### Selecting crystals that contain strontium by formation energy

Which of 9 crystals that contain strontium has a formation energy of −2.907 eV/atom, within 0.090 eV/atom? Candidates are calculated one after another with MACE-MPA-0 in MACE.

The table lists the mean nearest-neighbour distance for each candidate, known from earlier calculations.

\begin{tabular}{lr}
\hline
candidate & mean nearest-neighbour distance (Å) \\
\hline
Sr2ScNbO6 (Pmm2) & 2.12 \\
SrCd2Sb2 (P-3m1) & 3.01 \\
Sr3Zr2RuO9 (P-3m1) & 2.20 \\
SrCa2IrO6 (Fm-3m) & 2.18 \\
Sr2HfPbO6 (P4/mmm) & 2.25 \\
Sr4Te3Se (Pm-3m) & 3.31 \\
BaSrInBiSe6 (F-43m) & 2.91 \\
SrCo2P2 (I4/mmm) & 2.42 \\
Sr2ZrSnO6 (P4mm) & 2.21 \\
\hline
\end{tabular}

In earlier results for crystals that contain strontium, crystals whose mean nearest-neighbour distance is larger mostly had a higher formation energy. The search follows this rule within the family. BaSrInBiSe6 comes first. Its formation energy is −0.726 eV/atom. Too high a value calls for a smaller mean nearest-neighbour distance. The candidate Sr2ScNbO6, with 2.12 Å, is calculated next and gives −3.185 eV/atom. The last two points, taken on a straight line, suggest a mean nearest-neighbour distance of about 2.21 Å. The best remaining match is Sr2ZrSnO6, with 2.21 Å, and its result is −2.846 eV/atom. Here the crystal that was looked for is found, and no further candidates are needed.